Which of these 12 films with (110) faces that contain carbon comes to an electron affinity of 3.3 eV within 0.2 eV? Candidates are taken one at a time, with PBEsol calculations in VASP.

The table below gives the band gap of every candidate, taken from earlier calculations.

| candidate | crystal structure | film | band gap (eV) |
|---|---|---|---|
| SiC(110) | zinc blende | 12.3 Å, H-capped | 1.7 |
| GaB3P4C8(110) | – | 11 Å, Ga at the surface | 0.2 |
| BC2N(110) | P222_1 | 10.2 Å | 0.3 |
| HfC(110) | zinc blende | 14.1 Å | 0.1 |
| SnC(110) | zinc blende | 8.9 Å, H-capped | 1.7 |
| Li4PC2N3(110) | Amm2 | 4.0 Å | 3.4 |
| HfSi2C3(110) | Cmc2_1 | 5.0 Å | 1.1 |
| SiCO4(110) | C222_1 | 13.3 Å | 2.9 |
| BPC2(110) | P222_1 | 11.4 Å | 0.4 |
| NaC(110) | I4_1/acd | 4.7 Å | 3.8 |
| C(110) | diamond | 20.1 Å, H-capped | 2.0 |
| Si3GeC2(110) | C222_1 | 9.1 Å | 0.4 |

Earlier results for films with (110) faces that contain carbon show that those with a larger band gap mostly have a smaller electron affinity, which guides the choice here. First up is Si3GeC2(110), which gives 4.3 eV. Above target, hence a candidate with a larger band gap: SiC(110), with 1.7 eV, giving 3.4 eV. That is the one. Two runs in all.